Search among crystals of space group Imm2 for a given Debye temperature

The question is which of 12 crystals of space group Imm2 has a Debye temperature of 227 K, within 20 K. The Debye temperature is calculated for one candidate at a time with MACE-MPA-0 in MACE. Earlier calculations give the mean nearest-neighbour distance of each candidate, as listed below.

| candidate | mean nearest-neighbour distance (Å) |
|---|---|
| MgZn2TeS2 | 2.4539 |
| GaB2P3 | 2.0376 |
| Mg2Hg3Te5 | 2.8433 |
| Hf3Ti2Nb2C7 | 2.2406 |
| TaNbSb2 | 2.8054 |
| Co3NiRh | 2.4545 |
| Ti3VSi4Ge4 | 2.6528 |
| Hf2Ti4TaNbO16 | 1.9692 |
| MgZnAl2Ga2O8 | 1.9546 |
| YTaW2Mo2 | 2.8291 |
| Mg2Zn2SiSnO8 | 1.8961 |
| CoTc3 | 2.5975 |

Earlier results for crystals of space group Imm2 show that those with a larger mean nearest-neighbour distance mostly have a lower Debye temperature, and this guides the choice.

1. For TaNbSb2, the first candidate, the Debye temperature comes out as 318 K.
2. The value lies above the target, so the search turns to a larger mean nearest-neighbour distance and takes Mg2Hg3Te5, at 2.8433 Å. This gives 154 K.
3. The value lies below the target, so the search turns to a smaller mean nearest-neighbour distance and takes YTaW2Mo2, at 2.8291 Å. This gives 280 K.

Based on the results so far and the selection rule, the crystal sought should have a mean nearest-neighbour distance between 2.8291 Å and 2.8433 Å. None of the candidates not yet tried lies there, so the search closes after three runs without a match. The closest computed value belonged to YTaW2Mo2: 280 K.